## Finding a target effective hole mass among crystals that contain aluminium

Among 10 crystals that contain aluminium, we look for an effective hole mass of 0.57 mₑ, within 0.05 mₑ. Calculations with LDA in CP2K 2026.2 test the candidates one after another. All structures come from an earlier relaxation with r2SCAN.

Below is the band gap of each candidate, taken from earlier calculations.

| candidate | band gap (eV) |
|---|---|
| Al6As5P (Cm) | 1.49 |
| ScAlMgO4 (R3m) | 4.25 |
| Sc5AlN6 (R32) | 0.55 |
| Al7GaP8 (Pm) | 1.68 |
| Al3Ga2In3N8 (Pm) | 1.17 |
| Al5InN6 (P3m1) | 1.54 |
| Al2GaInN4 (P-6m2) | 1.32 |
| Sc3Al3GaBN8 (Pm) | 2.37 |
| Al2Ga4As3P3 (P3m1) | 0.67 |
| AlAs (wurtzite) | 1.68 |

We can use a trend here. Earlier results for crystals that contain aluminium show that the effective hole mass is mostly larger where the band gap is larger. This points to the next candidate.

For Al5InN6, the first candidate, the calculation gives 0.78 mₑ. Too high. We move to a smaller band gap and pick Al3Ga2In3N8 (1.17 eV). The result is 0.46 mₑ. A straight line through the last two results puts the target at a band gap of about 1.30 eV. Of those left, Al2GaInN4 comes nearest, at 1.32 eV. It gives 0.58 mₑ. Close enough. This is the crystal with a result near 0.57 mₑ, and no more candidates are needed.